At which thickness of a film with (110) faces does the minimum direct gap of InAs (zinc blende) reach 0.95 eV, within 0.01 eV? This section answers the question with WC calculations in SIESTA 5.4.2. Before these calculations, all structures were relaxed with PBEsol. Calculations are available only at 4.3, 6.5, 8.6 and 10.8 Å.

The initial run is made at 4.3 Å and gives 1.79 eV. A value that is too high at the extreme setting of the range leaves only one direction open. The search continued with 8.6 Å and obtained 0.96 eV. This satisfies the tolerance around the target 0.95 eV, and the search concludes after two runs.